## Finding a target volume per atom among crystals that contain titanium

The task: among 12 crystals that contain titanium, find one with a volume per atom of 21.86 Å³, within 0.40 Å³. Each candidate is calculated in turn with PET-OMat-S+D3(BJ) in UPET 0.3.1.

The mean atomic mass of each candidate is already known:

| candidate | mean atomic mass (u) |
|---|---|
| TiPtS4 (P2/m) | 62 |
| BaSrTi2O6 (Fm-3m) | 42 |
| Ca2TiMn2O8 (C2/m) | 28 |
| HfTiSn2S8 (C2/m) | 60 |
| HfTiCl8 (P2) | 51 |
| TiAlIrRu (P4mm) | 92 |
| TiO2 (Pbcn) | 27 |
| Ti3Si3N8 (P-6) | 24 |
| SrTiO3 (R3m) | 37 |
| Ba2HfTiO6 (P4/mmm) | 60 |
| Ti3GeO8 (P312) | 29 |
| Ca2Ti2MnO8 (C2/m) | 28 |

For crystals that contain titanium, earlier results help. When the mean atomic mass is higher, the volume per atom is mostly larger as well. The choice follows this trend.

The search begins with Ca2Ti2MnO8. It gives 12.11 Å³. The value is below the target. Next is HfTiSn2S8, with a higher mean atomic mass of 60 u. It gives 21.86 Å³. Close enough. This is the crystal with a result near 21.86 Å³, and no more candidates are needed.